This page records a search for the biaxial strain in the (0001) plane that gives InTe (P6_3/mmc) a mean nearest-neighbour distance of 2.810 Å, within 0.002 Å. All runs were made with PBE+D3(BJ) in Quantum ESPRESSO. Only the settings -3.6, -2.4, -1.2 and 0 % can be used for the runs.

First, 0 % is tried. This gives 2.822 Å. Because stretching a crystal usually moves its atoms apart, a value that is too high indicates on which side the next setting should lie. The setting -2.4 % was taken and yielded 2.807 Å. The results at -2.4 % and 0 % lie on either side of the target. A run at -1.2 %, in between, gives 2.815 Å. Since no setting lies between -2.4 % and -1.2 %, and neither of their results is within the tolerance of the target, the search stops here. The target of 2.810 Å is bracketed by the two results. The closest result is 2.807 Å, at -2.4 %, and a straight-line estimate gives about -1.9 % for 2.810 Å.